Screening crystals of space group P6_3mc by maximum zone-centre phonon frequency without LO shift

Which of these 9 crystals of space group P6_3mc reaches a maximum zone-centre phonon frequency without LO shift of 227.0 cm⁻¹? A miss of up to 30.0 cm⁻¹ is allowed. We compute the maximum zone-centre phonon frequency without LO shift of one candidate after another, using PBEsol in GPAW. Earlier calculations give the volume per atom of each candidate. They are listed below.

| candidate | volume per atom (Å³) |
|---|---|
| TiGeC2 | 12.5 |
| ZnBeS2 | 16.7 |
| HgTe | 34.6 |
| NbBC2 | 10.0 |
| SiC | 10.4 |
| KHgSb | 38.5 |
| ZnHgSe2 | 25.5 |
| ZnTe | 27.7 |
| GeSiC2 | 11.2 |

Among crystals of space group P6_3mc, a larger volume per atom mostly goes with a lower maximum zone-centre phonon frequency without LO shift. We use this to choose the next candidate.

The first candidate is KHgSb. Its maximum zone-centre phonon frequency without LO shift comes out at 128.6 cm⁻¹.

Too low. The next candidate should have a smaller volume per atom. We take HgTe (34.6 Å³), which gives 135.5 cm⁻¹.

A smaller volume per atom should bring the value up. So we try ZnTe, at 27.7 Å³. The result is 197.7 cm⁻¹.

This crystal meets the target of 227.0 cm⁻¹. The search is complete.